The change in volume per atom is to be 0.984 %, within 0.100 %, for one of 12 point defects in crystals that contain rubidium. Candidates are calculated singly with PBE, using the unnamed plane-wave code.

The candidates and their distances to the site's neighbours, as found in earlier calculations, are given in the table.

\begin{tabular}{lrrr}
\hline
candidate & crystal structure & defect & mean distance to neighbours (Å) \\
\hline
Rb2NiTe2 & Immm & P-doped, cell of 35 atoms & 2.220 \\
RbScO2 & P6\_3/mmc & Pb-doped, −4.5\% biaxial strain in the (0001) plane, cell of 32 atoms & 2.305 \\
Rb4Ni3Pd3S8 & C2 & Al-doped, cell of 36 atoms & 2.308 \\
RbNaH2O2 & Pm & N-doped, +1\% biaxial strain in the (001) plane, cell of 36 atoms & 1.040 \\
Cs2Rb2BrCl3 & Pmm2 & 16.7\% Te, +0.8\% biaxial strain in the (100) plane & 3.958 \\
RbCa2AsSe & I-4m2 & P-doped, cell of 25 atoms & 2.756 \\
Rb5CuSe3 & P-62m & Te-doped, cell of 27 atoms & 2.690 \\
Rb3As & P6\_3/mmc & S-doped, cell of 24 atoms & 3.848 \\
RbZn4As3 & P4/mmm & 6.25\% Ga & 2.599 \\
RbLuSO & R3m & Cl-doped, cell of 28 atoms & 2.799 \\
Rb2MnS2 & Ibam & Au-doped, cell of 30 atoms & 2.788 \\
Cs2RbF3 & Fmmm & Se-doped, −1.2\% biaxial strain in the (110) plane, cell of 30 atoms & 3.310 \\
\hline
\end{tabular}

In earlier results for point defects in crystals that contain rubidium, the distance to the site's neighbours and change in volume per atom mostly rise together, a larger distance to the site's neighbours going with a larger change in volume per atom. This shapes the choice.

Candidate 1 is Cl-doped RbLuSO, with a change in volume per atom of 1.261 %.

Too high. We therefore take RbZn4As3 with 6.25% Ga, whose distance to the site's neighbours is smaller (2.599 Å), and obtain 0.928 %.

That matches the target within the tolerance, and the search is complete after two runs.